The question is which of 12 crystals that contain gallium has a formation energy of −2.959 eV/atom, within 0.040 eV/atom. The formation energy is calculated for one candidate at a time with PBE in VASP 6.6.1. From earlier calculations, the mean nearest-neighbour distance of each candidate is already known:

```
candidate,structure,mean nearest-neighbour distance (Å)
Al2GaBAs4,Pm,2.2953
AlGaIn2N4,I-42m,1.9959
Al2Ga2AsP3,Amm2,2.3939
AlGa5SbAs5,Pm,2.4996
AlGaIn2Sb4,Pmm2,2.7527
AlGa6InSb8,F-43m,2.7043
Li2AlGaGe2,R3m,2.5994
Lu2AlGaO6,C2/m,1.9879
Ce3GaBr3,Pm-3m,3.0131
GaHg2,P-62m,3.0334
GaTlTeSe,C2,2.7368
AlGaTlP3,Imm2,2.4318
```

Since earlier results for crystals that contain gallium show that a larger mean nearest-neighbour distance mostly comes with a higher formation energy, that relation is used to decide which candidate to try. AlGaIn2N4 was calculated first and gives a formation energy of −0.358 eV/atom. Being too high, this calls for a candidate with a mean nearest-neighbour distance that is smaller. Lu2AlGaO6, at 1.9879 Å, gives −2.946 eV/atom. This is the crystal we were looking for, so the search stops here.